Among 13 tin-doped crystals, which one has a maximum gap near the Fermi level of 2.947 eV (within 0.100 eV)? We compute candidates singly with r2SCAN in VASP.

We start from the distance to the site's neighbours of the candidates, which earlier calculations provide and the following table shows.

```
candidate     crystal structure                             defect  mean distance to neighbours (Å)
CaMg2Bi2                  P-3m1         Sn-doped, cell of 30 atoms                             3.02
MgZn2CdO4                   R3m         Sn-doped, cell of 32 atoms                             2.18
Al2GaSb2As                 Imm2         Sn-doped, cell of 30 atoms                             2.78
InBi2SbTe6                    –  Sn-doped, sheet, cell of 20 atoms                             3.09
InP                 zinc blende         Sn-doped, cell of 32 atoms                             2.61
LiIO3                      P6_3         Sn-doped, cell of 30 atoms                             2.03
AlGa2In2P5                   Cm         Sn-doped, cell of 30 atoms                             2.58
YSc2InN4                  I-4m2         Sn-doped, cell of 32 atoms                             2.33
AgSbO3                    Fd-3m         Sn-doped, cell of 40 atoms                             2.05
Al3GaBiSb3                 Pmm2         Sn-doped, cell of 32 atoms                             2.87
Al3Ga3Sb4As2                 Cm         Sn-doped, cell of 24 atoms                             2.62
Al5Ga3N8                     Pm         Sn-doped, cell of 32 atoms                             2.14
AlGa2SbP2                  P3m1         Sn-doped, cell of 24 atoms                             2.56
```

Earlier results on tin-doped crystals guide the search. In that group, crystals whose distance to the site's neighbours is larger mostly have a smaller maximum gap near the Fermi level.

A first calculation for Sn-doped YSc2InN4 yields 0.865 eV.

Too low, so we turn to a smaller distance to the site's neighbours and pick Sn-doped LiIO3 (2.03 Å). The result is 2.922 eV.

With this the target 2.947 eV is reached, and this crystal is our answer. The search uses two runs.